Which value of the strain along [001] under uniaxial stress gives ZrHfO4 (Pmmn) the wanted band gap

At which strain along [001] under uniaxial stress does the band gap of ZrHfO4 (Pmmn) come to 4.242 eV, within 0.005 eV? We answered this with PBE calculations in VASP. Only -0.8, 0, +0.8 and +1.6 % are available as settings for the runs.

The first run, at 0 %, gives 4.203 eV.

Too low. The next run, at -0.8 %, shows which way to go: it gives 4.136 eV.

The linear estimate is +0.47 %. The nearest setting we can use is +0.8 %. It gives 4.224 eV.

The target was not yet reached, so we went on to +1.6 %. It gives 4.242 eV.

This is within the tolerance, and the search ends.